Here the biaxial strain in the (0001) plane is varied until the calculated volume per atom of VW3SeS7 (P3m1) lies within 0.060 Å³ of 17.439 Å³. All runs use PBE+D3(BJ) in VASP. No runs can be made between the listed settings, which are -2, -1, 0, +1 and +2 %.

The first run, at +1 %, gives 17.721 Å³. The value obtained so far is too high. Because stretching a crystal usually gives it more volume, the search moves to 0 %, which gives 17.425 Å³. This meets the target within the allowed tolerance, and the search ends with two runs in total. If the results are interpolated, exactly 17.439 Å³ corresponds to a setting of about +0.05 %.